One at a time, 15 crystals that contain oxygen are calculated with PBEsol in Quantum ESPRESSO until one reaches a maximum zone-centre phonon frequency without LO shift of 1962.8 cm⁻¹, within 20.0 cm⁻¹. Each candidate's mean atomic mass is known in advance and listed below.

\begin{tabular}{lrr}
\hline
candidate & structure & mean atomic mass (u) \\
\hline
Ca4Sb2O & I4/mmm & 60.0 \\
CdAs2O6 & P-31m & 39.8 \\
BeMoO4 & I-4 & 28.2 \\
ZrHfO4 & P-4m2 & 55.6 \\
KY2AgO4 & C2/m & 48.6 \\
AlHO2 & Pmn2\_1 & 15.0 \\
MgZrAl2O6 & P4/mmm & 26.5 \\
ZnSiO3 & C2/m & 28.3 \\
TaO & Pm-3m & 98.5 \\
K2MoO4 & spinel & 34.0 \\
Sb2O3 & Pccn & 58.3 \\
YAlO3 & P3m1 & 32.8 \\
VGaO4 & Cmcm & 30.8 \\
BaSrZr2O6 & Fm-3m & 50.3 \\
Mg4SiPbO8 & F-43m & 32.9 \\
\hline
\end{tabular}

Earlier results for crystals that contain oxygen show that a higher mean atomic mass mostly goes with a lower maximum zone-centre phonon frequency without LO shift. This guides the choice.

The first candidate is K2MoO4, with a maximum zone-centre phonon frequency without LO shift of 892.1 cm⁻¹. A lower mean atomic mass should raise the result, so AlHO2 (15.0 u) follows and gives 1952.0 cm⁻¹. After two runs, AlHO2 gives 1952.0 cm⁻¹, meeting the target.